**Search over strain along [100] under uniaxial stress for a target mean nearest-neighbour distance in Zr2HfTiN4 (Pmm2)**

To find the strain along [100] under uniaxial stress at which the mean nearest-neighbour distance of Zr2HfTiN4 (Pmm2) comes to 2.2250 Å within 0.0008 Å, we ran PBE calculations in VASP. Runs were only possible at -1.5, -0.75, 0, +0.75 and +1.5 %.

The search began at -0.75 %. The result was 2.2161 Å. Because stretching a crystal usually moves its atoms apart and the last result was too low, the next setting followed directly: 0 %. Its run gave 2.2207 Å. The last two runs, joined by a straight line, pointed to about +0.70 %. The next run was at +0.75 %, the nearest available setting, and gave 2.2246 Å. With that, the target was met and the search was closed.